The task is to find the share of Ga replaced by Sc at which ZnGa2O4 (spinel) has a Debye temperature of 607.1 K, give or take 6.0 K. We use r2SCAN+D3(BJ) in the unnamed code and try one setting after another. Only 25, 50, 75 and 100 % are available as settings for the runs, and any answer must be chosen from among them.

At 75 %, the starting point of the search, the result is 594.9 K. The value is below the target. Since one run does not show the direction, we try 50 % next and get 577.8 K. Using a straight line through the last two points, we estimate that the target lies at about 93 %. The run at 100 %, the nearest available setting, yields 622.6 K. Here the search ends without a match. The settings 75 % and 100 % sit next to each other, and the target 607.1 K falls between their results, but both miss it by more than the tolerance allows. The nearest is 75 %, which gives 594.9 K, and drawing a straight line between the two results suggests the target would be met at about 86 %.